Density of Hf3Al3C5 (P6_3/mmc) as a function of biaxial strain in the (10-10) plane

Calculations with PBE in VASP are used to find the biaxial strain in the (10-10) plane at which Hf3Al3C5 (P6_3/mmc) attains a density of 8.262 g/cm³, to within 0.020 g/cm³. Runs can be carried out at -1, 0, +1 and +2 %, and at no other setting.

The search begins at 0 %, where the result is 8.521 g/cm³. The value obtained so far is too high. Since stretching a crystal usually lowers its density, the next run uses +1 %, which gives 8.392 g/cm³. A linear estimate from the last two results places the target near +2.0 %. The closest setting available, +2 %, yields 8.266 g/cm³. The run at +2 % gives 8.266 g/cm³, which meets the target of 8.262 g/cm³. The search required three runs.